At which share of Ti replaced by Nb does the lattice parameter b of TiSi2 (Fddd) reach 8.174 Å, to within 0.002 Å? Calculations with PET-OMAD-S in UPET 0.3.1 are used to find out. Runs are possible at 0, 8.33, 12.5 and 25 % and at no other settings.

The first run, at 25 %, gives 8.211 Å.

With the first setting already at the limit of the range and its result too high, every remaining candidate lies on one side. Next in line is 8.33 %, with a result of 8.186 Å.

From the last two runs, a linear estimate places the target near 0.3 %. The run at 0 %, the nearest available, yields 8.174 Å.

The value lies inside the tolerance, so the search finishes with three runs.

For reference, the runs are gathered below in the sequence in which they were performed.

| share replaced (%) | b (Å) |
|---|---|
| 25 | 8.211 |
| 8.33 | 8.186 |
| 0 | 8.174 |